To find which of 9 crystals of space group R-3m reaches a maximum zone-centre phonon frequency without LO shift of 557.97 cm⁻¹ within 20.00 cm⁻¹, candidates are calculated in turn with PET-OMAD-S in UPET 0.3.1.

Earlier calculations provide the bulk modulus for every candidate. These values are collected in the following table.

| candidate | bulk modulus (GPa) |
|---|---|
| LiCoO2 | 156 |
| AlMoN2 | 310 |
| Pb8TeSeS6 | 51 |
| Sn2NCl | 60 |
| Ca2AsI | 30 |
| CdSn3Se4 | 56 |
| CuScO2 | 143 |
| YScIn2N4 | 176 |
| Ti2PN | 191 |

Earlier results for crystals of space group R-3m show that those with a higher bulk modulus mostly have a higher maximum zone-centre phonon frequency without LO shift. This trend guides the choice of the next candidate.

The first calculation, for Sn2NCl, yields a maximum zone-centre phonon frequency without LO shift of 197.86 cm⁻¹.

To raise the value toward the target, we move to a higher bulk modulus with Ti2PN, whose bulk modulus is 191 GPa. Its result is 547.98 cm⁻¹.

This crystal meets the requirement, and the search is complete after two runs.